**TaW (Cmmm): finding the strain along [010] under uniaxial stress that gives a target density**

The question addressed by these EAM calculations in LAMMPS 22 Jul 2025 is at which strain along [010] under uniaxial stress the density of TaW (Cmmm) equals 17.85 g/cm³, within a tolerance of 0.01 g/cm³. Only the settings 0, +1, +2 and +3 % were available for the runs.

The search begins at +2 %, with a result of 17.92 g/cm³.

At this point the result is too high. It is known that stretching a crystal usually lowers its density. This points the search toward +3 %, where the value is 17.85 g/cm³. The value is close enough to the target, and the search ends after two runs.